### The share of Ti replaced by Hf at which TiO2 (I4_1/amd) reaches a given density

To find the share of Ti replaced by Hf at which TiO2 (I4_1/amd) has a density of 3.8 g/cm³ (within 0.2 g/cm³), calculations were run with MACE-MPA-0 using MACE. Within this data set, results can only be looked up at 0, 25, 50, 75 and 100 %.

At 25 %, the first calculation gives 5.0 g/cm³. This is too high. With one run it is not yet clear which way to go, so a second run is made at 50 %. It gives 6.2 g/cm³. That moved away from the target. The search therefore turns to 0 %, on the other side, which gives 3.7 g/cm³. The target is met at 0 %, with a result of 3.7 g/cm³. This took three runs.